Using PBEsol as run in VASP 6.6.1, calculations are performed for Ca2ZnCl2O2 (I4/mmm) at several values of the pressure until its volume per atom lies within 0.10 Å³ of 13.90 Å³. The calculations are possible at the settings 0, 5, 10 and 15 GPa and at no others.

At 5 GPa, the first run gives a value of 15.10 Å³. Pressure lowers the volume per atom, as is known from physics. With the current value too high, this fixes the side on which the next setting lies, and 15 GPa was therefore run. Its result was 13.90 Å³. This result lies close enough to the target, so no further runs are needed.